This section searches for the pressure that brings the lattice parameter c of Mg3Al2O6 (R3m) to 39.89 Å, to within 0.05 Å, using SevenNet-l3i5 calculations in SevenNet 0.13.0. The choice is limited to 0, 4, 8 and 12 GPa, since these are the only settings at which runs can be made.

The search starts at 0 GPa, with a result of 40.85 Å. It is known that pressure usually shortens the lattice parameters. As the value obtained so far is too high, the search moves to 8 GPa, and the result there is 40.18 Å. A linear estimate from the last two results places the target near 11.5 GPa, so the next run is at 12 GPa, the closest setting. It gives 39.88 Å. This meets the target: at 12 GPa, the result is 39.88 Å, after three runs in total.